## Determination of the number of layers yielding a specified minimum direct gap for MoTeSe (P-3m1)

For MoTeSe (P-3m1), the number of layers that brings the minimum direct gap to 1.956 eV within 0.006 eV was sought through calculations with HSE06@PBE in GPAW 26.7.0. The structures used had been relaxed beforehand with PBE+D3(BJ). No settings other than 1, 2, 3 and 4 layers can be used in the calculations.

The search was begun at 4 layers, where 1.848 eV was obtained.

With the first run placed at the end of the range and its value found to be too low, the settings on one side were excluded. The calculation at 3 layers followed and gave 1.850 eV.

The last step went in the right direction but not far enough, so the next run was made further on, at 2 layers. It gave 1.925 eV.

The change was in the correct direction but insufficient. A run at 1 layer, further along, gave 1.959 eV.

This result is within the tolerance, so the search was concluded.